Calculations with PBE+D3(BJ), run in VASP, can tell us at which biaxial strain in the (100) plane the mean nearest-neighbour distance of BiSb3Te5Se (Cm) comes to 2.970 Å, within a tolerance of 0.002 Å. It helps to keep in mind that the calculations cover just -4.5, -3, -1.5 and 0 %, and nothing beyond these settings.

The search opens at -1.5 %, with a result of 2.997 Å. It is known that stretching a crystal usually moves its atoms apart. Because the result obtained so far is too high, the next run uses -4.5 %, and it yields 2.971 Å. This is close enough to the target of 2.970 Å, so the search stops after two runs.